Finding the share of S replaced by Se at which YS (rock salt) reaches a chosen lattice parameter a

This part asks at which share of S replaced by Se the lattice parameter a of YS (rock salt) comes to 4.0128 Å, with a tolerance of 0.0080 Å. To answer this, calculations were run with PBEsol in VASP. Only a fixed set of settings is available for the runs, namely 0, 33.3, 66.7 and 100 %.

At 0 %, the first calculation gives 3.8556 Å. Since the first result was too low and it came from the setting at the very end of the range, the search had to move in the only direction left. This led to 33.3 %, which gave 3.9061 Å. The last step went the right way but not far enough, so the next run goes further, to 100 %. This gives 4.0177 Å. This meets the target of 4.0128 Å within the tolerance, and the search ends. If the runs are interpolated, the setting for exactly 4.0128 Å comes out as about 97.1 %.

For reference, the runs described so far are summarised below in the order in which they were done.

```json
[
  {"share replaced (%)": 0, "a (Å)": 3.8556},
  {"share replaced (%)": 33.3, "a (Å)": 3.9061},
  {"share replaced (%)": 100, "a (Å)": 4.0177}
]
```